## Choosing the strain along [110] under uniaxial stress that gives VAl3 (I4/mmm) its target volume per atom

Problem: at which strain along [110] under uniaxial stress does the volume per atom of VAl3 (I4/mmm) reach 14.40 Å³, to within 0.01 Å³? This is answered by calculations with PBE in CP2K 2026.2. The available settings are -2.4, -1.6, -0.8 and 0 %. Runs cannot be performed anywhere else.

We start at 0 % and obtain 14.68 Å³. The value so far is too high. Since stretching a crystal usually gives it more volume, the next setting to try is −1.6 %, which gives 14.50 Å³. A straight line through the last two runs reaches the target at about −2.49 %. The nearest available setting is −2.4 %, which gives 14.40 Å³. That is close enough to the target, so we stop here.